Among 12 nitrogen-doped crystals, one with a substitution energy of 4.39 eV (tolerance 0.20 eV) is sought. Each candidate is calculated in turn with PBEsol in the unnamed plane-wave code. Earlier calculations give the change in volume per atom of each candidate:

| candidate | crystal structure | defect | change in volume (%) |
|---|---|---|---|
| Ba2Nb5O9 | P4/mmm | N-doped, cell of 32 atoms | 0.1 |
| Mn3SnC | Pm-3m | N-doped, cell of 35 atoms | -0.3 |
| Ba2LaTaO6 | R-3 | N-doped, cell of 30 atoms | 0.5 |
| La3GaO | Pm-3m | N-doped, cell of 35 atoms | 0.5 |
| ScIn2Cu3O6 | C2/m | N-doped, cell of 36 atoms | 0.1 |
| Nb3S4 | P6_3/m | N-doped, cell of 28 atoms | -2.4 |
| Ta6AlSiC4 | P-6m2 | N-doped, cell of 48 atoms | -0.1 |
| HfTa4C5 | C2/m | N-doped, cell of 30 atoms | -0.2 |
| SiC | P6_3mc | N-doped, cell of 32 atoms | -0.5 |
| MgZnGe2O6 | R3 | N-doped, cell of 40 atoms | 0.5 |
| ZnSiO3 | Imm2 | N-doped, cell of 50 atoms | 0.3 |
| ZrSiC2 | P3m1 | N-doped, cell of 48 atoms | -0.4 |

For nitrogen-doped crystals, earlier results link a larger change in volume per atom mostly to a higher substitution energy. The next candidate is picked accordingly.

N-doped ZrSiC2 comes first and yields -1.24 eV. Too low, hence N-doped Ba2LaTaO6, with change in volume per atom 0.5 %, which is larger. It gives 5.38 eV. To come down, the search turns to a smaller change in volume per atom: N-doped Ba2Nb5O9 (change in volume per atom 0.1 %) yields 2.53 eV. Too low. Next is N-doped ZnSiO3, whose change in volume per atom is larger (0.3 %). Result: 4.26 eV. This matches 4.39 eV within the tolerance, so this crystal is the one looked for.